Pressure and the lattice parameter a of NbAsP (Cm)

This section records a search for the pressure at which the lattice parameter a of NbAsP (Cm) equals 8.9532 Å to within 0.0070 Å. All runs used PBEsol in VASP. I can only run the calculation at the following settings: 0, 4, 8 and 12 GPa.

A first calculation at 0 GPa gives 9.0994 Å. The current value is too high. From physics, pressure usually shortens the lattice parameters. The next setting is therefore 4 GPa, and there the value is 9.0434 Å.

A straight line through the two latest runs points to about 10.4 GPa. The nearest available setting is 12 GPa, where I obtained 8.9533 Å. I accepted this value, since it lies within the tolerance, and made no further runs.